This section describes a search for the pressure that brings the minimum direct gap of SiO2 (P3_121) to 6.2 eV, within 0.1 eV. All runs use PBE in VASP 6.6.1. Runs can be carried out at 0, 5, 10 and 20 GPa only.

The search begins at 0 GPa, where the result is 6.0 eV. At the extreme setting used first, the computed value is too low. The remaining settings lie on a single side, and 10 GPa is taken next. It gives 6.4 eV. The straight line through the two latest results crosses the target at about 5.0 GPa. Accordingly, the next run is made at 5 GPa, the closest available setting. It gives 6.2 eV. The deviation from 6.2 eV is within the tolerance. The search is therefore complete after three runs.